Which of the crystals that contain iron meets a target density

To find a density of 8.20 g/cm³, within 0.10 g/cm³, among 10 crystals that contain iron, we evaluate the candidates one at a time with PET-OMat-S in UPET.

The following table gives the known mean atomic mass of all candidates.

```
candidate          mean atomic mass (u)
Fe2Pd9Pt (P4/mmm)                   105
MnFeNiPd (P4mm)                      69
Fe2Pt (CdI2 type)                   102
MnFe3 (Pmma)                         56
TlFe2 (Cmmm)                        105
MnFe2Ni8Pd (P4mm)                    62
Sc2AlFeO6 (R-3)                      27
Fe4Co3 (R-3m)                        57
Mn3Fe2Co3 (Pmmm)                     57
Fe2Co3Ru (P4/mmm)                    65
```

The choice follows a trend from earlier results for crystals that contain iron: those with a higher mean atomic mass mostly have a higher density. The first candidate is Mn3Fe2Co3, and its density is 8.62 g/cm³. To bring the result down, the next candidate is MnFe3, whose mean atomic mass of 56 u is lower. It gives 8.22 g/cm³. This crystal is the one the search looks for, so the search ends.